Locating a crystal of required mean nearest-neighbour distance among crystals that contain oxygen

Problem: from 15 crystals that contain oxygen, find a crystal with a mean nearest-neighbour distance of 2.028 Å (tolerance 0.030 Å). The mean nearest-neighbour distance is computed with r2SCAN in the unnamed plane-wave code for one candidate at a time. The following table gives the known mean atomic mass of every candidate.

| candidate | mean atomic mass (u) |
|---|---|
| TiSi2GeO8 (C2) | 25 |
| Ba3TiSn2O9 (P-3m1) | 56 |
| MnIn2O4 (spinel) | 50 |
| Si4GeC3O16 (C2) | 20 |
| MgTaNbO6 (P-42_1m) | 44 |
| GeO (rock salt) | 44 |
| BaCaAlRuO6 (F-43m) | 40 |
| AlGaSiO5 (Pc) | 26 |
| VO (P-62m) | 33 |
| WSnO5 (Cm) | 55 |
| Hf2SiGeO8 (Cmmm) | 49 |
| Ge3Se4O2 (P1) | 63 |
| NaH2ClO (Cmcm) | 15 |
| CsLaZrHfO6 (Cm) | 64 |
| ZnInTlO4 (R3m) | 64 |

The choice is guided by a trend seen in earlier results for crystals that contain oxygen: where the mean atomic mass is higher, the mean nearest-neighbour distance is mostly larger.

The first candidate is WSnO5. Its mean nearest-neighbour distance comes out as 1.909 Å.

The result is below the target. The next candidate should have a higher mean atomic mass, and Ge3Se4O2 (mean atomic mass 63 u) gives 2.040 Å.

This crystal is the one sought, and the search ends.